Finding the strain along [1-100] under uniaxial stress that gives Zn3CdS4 (P3m1) a target uniaxial stress

The aim is to find the strain along [1-100] under uniaxial stress at which Zn3CdS4 (P3m1) has a uniaxial stress of 0.8 GPa to within 0.2 GPa, using PET-OMat-S in UPET. Only -2.4, -1.2, +1.2 and +2.4 % can be used as settings for the runs.

We started at -2.4 %, which gives -1.8 GPa. The value so far is too low. Since more stretching needs more tensile stress, the next run uses -1.2 %, which gives -0.9 GPa. Linearly, the target should lie near +1.1 %. The closest setting available is +1.2 %, and it gives 0.9 GPa. That falls within the tolerance, which ends the search after three runs.